Searching crystals of space group I-42m for a target maximum zone-centre phonon frequency without LO shift

To determine which of 10 crystals of space group I-42m has a maximum zone-centre phonon frequency without LO shift of 429.0 cm⁻¹ (tolerance 4.0 cm⁻¹), successive PBEsol calculations were performed in GPAW, one candidate at a time.

Values of bulk modulus for each candidate, taken from earlier calculations, are listed below.

```
candidate   bulk modulus (GPa)
Mg2InCuS4                 66.2
Mg2ScCuS4                 66.8
Rb2AlInSe4                23.6
NaAlCd2Te4                34.3
MgCd2HgSe4                51.0
Cs2GaInSe4                22.2
Rb2ScInSe4                22.9
K2GaInSe4                 24.7
Rb2GaInSe4                23.2
Al4AsP3                   84.0
```

For crystals of space group I-42m, previous calculations indicate that those with a higher bulk modulus mostly also have a higher maximum zone-centre phonon frequency without LO shift, and the next candidate was chosen on this basis.

For the first candidate, Rb2GaInSe4, the calculation gave 252.8 cm⁻¹. Since the value was too low, Al4AsP3 was calculated next, its bulk modulus of 84.0 GPa being higher. The result was 430.8 cm⁻¹. As the value lies within the tolerance, this is the crystal sought, found after two runs.